I want to find the share of Ni replaced by Pt at which Ta2Ni (I4/mcm) has a Young's modulus of 255.16 GPa, within 2.00 GPa. For this I use PBEsol in the unnamed code. The runs I have available cover 0, 25, 50, 75 and 100 % and nothing in between.

The first run, at 75 %, gives 276.98 GPa. That is too high, and a single run does not tell me which way to go, so I try 50 % next. This gives 264.79 GPa. A linear estimate based on the last two runs points to about 30 %. At 25 %, the nearest available setting, the result is 255.27 GPa. This is near enough to 255.16 GPa, and the search is finished.